Among 15 crystals that contain zinc, one with a Debye temperature of 413.94 K, within 10.00 K, was sought. Candidates were calculated one after another with SevenNet-l3i5 in SevenNet. The mean nearest-neighbour distance of each candidate was known from earlier calculations and is listed below.

| candidate | structure | mean nearest-neighbour distance (Å) |
|---|---|---|
| Zn6Te4SeS | P3 | 2.5183 |
| MgZnCdTe3 | P3m1 | 2.7639 |
| Li2Zn2AgAu | P-6m2 | 2.6089 |
| ZnCu2GeSe4 | I-4 | 2.4299 |
| Mg2ZnCd3O6 | P2/m | 2.1208 |
| ZnCd4O5 | R-3m | 2.3339 |
| MgZn4O5 | R-3m | 2.1549 |
| V2ZnAl | P4/mmm | 2.6624 |
| Zn3TeO6 | R3 | 1.9880 |
| Zn2CdNiO4 | Cm | 2.0261 |
| Zn4Si3GeAs8 | C2 | 2.3981 |
| ScZn4InO7 | P6_3/mmc | 2.0100 |
| CaZn4CdO6 | Cm | 2.0302 |
| MgSc3ZnAlO8 | R3m | 2.0063 |
| Zn3Sn2O5 | Imm2 | 2.0475 |

The search drew on earlier results for crystals that contain zinc, in which a larger mean nearest-neighbour distance mostly coincided with a lower Debye temperature.

The search began with MgSc3ZnAlO8, which gave 630.97 K. Since the value exceeded the target, ZnCu2GeSe4 was chosen for its larger mean nearest-neighbour distance of 2.4299 Å. Its result was 233.66 K. A straight line through the two latest results set the target near a mean nearest-neighbour distance of 2.2377 Å, so MgZn4O5, at 2.1549 Å, was calculated next. It gave 500.66 K. Linear estimate of the mean nearest-neighbour distance at the target: about 2.2442 Å. Nearest remaining candidate: ZnCd4O5 (2.3339 Å). Result: 317.85 K. Search outcome: no match after four runs. Expected mean nearest-neighbour distance of the wanted crystal, from the data and the search rule: 2.1549 Å to 2.3339 Å. Untried candidates in that range: none. Closest result: MgZn4O5, 500.66 K.